The biaxial strain in the (010) plane is sought at which the minimum direct gap of TiSiO4 (C2) comes to 3.459 eV, within 0.005 eV. The minimum direct gap is calculated with optB88-vdW in VASP 6.6.1. The geometries used here come from a relaxation with PBEsol. Restriction: the setting is limited to -1, 0, +1 and +2 %.

The first run is at 0 % and gives 3.498 eV.

Since the value is too high and one run cannot show the direction, the next run is at +2 %. It gives 3.428 eV.

Estimate (straight line, last two runs): +1.1 %. Available setting closest to it: +1 %, with 3.460 eV.

The target is 3.459 eV, and this result is within the tolerance. Total: three runs.